ZrReS4 (P-6m2): reaching a target mean nearest-neighbour distance by varying the biaxial strain in the (0001) plane

The task is to find the biaxial strain in the (0001) plane at which ZrReS4 (P-6m2) has a mean nearest-neighbour distance of 2.471 Å. A deviation of 0.001 Å is allowed. Each run uses PBE+D3(BJ) in the unnamed code. The calculations can be done only at -1, -0.5, 0, +0.5 and +1 %.

The first run is at 0 %. It gives 2.475 Å.

Our value is too high. It is known that stretching a crystal usually moves its atoms apart. This points to -0.5 % as the next setting. With -0.5 %, the value is 2.471 Å.

The result agrees with 2.471 Å within the tolerance. The search ends after two runs.